Search over biaxial strain in the (001) plane for a set volume per atom of Li2CN2 (I4/mmm)

The question is which biaxial strain in the (001) plane brings the volume per atom of Li2CN2 (I4/mmm) to 11.67 Å³, within 0.02 Å³. Calculations with optB88-vdW in CP2K answer it. Runs are possible only at -1, -0.5, 0, +0.5 and +1 %.

Run one is at 0 %. It gives 11.84 Å³.
The value so far is too high. It is known that stretching a crystal usually gives it more volume. This points to −1 %. The run there gave 11.68 Å³.
This is close enough to 11.67 Å³. The search is complete.